The question here is at which biaxial strain in the (110) plane the mean nearest-neighbour distance of LiIn2Ru (Heusler) comes to 2.741 Å, to within 0.001 Å. Calculations with LDA in VASP are used to find it. Only the following settings can be computed: 0, +1.5, +3 and +4.5 %.

A first run at 0 % gives a value of 2.759 Å. Too high at the first, end-of-range setting. That leaves settings on one side only. The next, +3 %, gives 2.741 Å. With this, the target of 2.741 Å is met within the tolerance, and we stop.